We look for the biaxial strain in the (0001) plane that brings the mean nearest-neighbour distance of Cr2WMoN4 (P3m1) to 2.0718 Å, to within 0.0010 Å, with PBE calculations run in SIESTA. Calculations are limited to the settings -3, -2, -1 and 0 %.

A first calculation at 0 % yields 2.0876 Å.
So far the result is too high, and stretching a crystal usually moves its atoms apart. The search therefore moves to -1 % and obtains 2.0798 Å.
A straight line through the last two results points to roughly -2.0 %. We take -2 %, the nearest setting available, and get 2.0721 Å.
That meets the target 2.0718 Å within the tolerance. Search complete after three runs.

The following table gives every run described above, listed in the order of execution.

| strain (%) | mean nearest-neighbour distance (Å) |
|---|---|
| 0 | 2.0876 |
| -1 | 2.0798 |
| -2 | 2.0721 |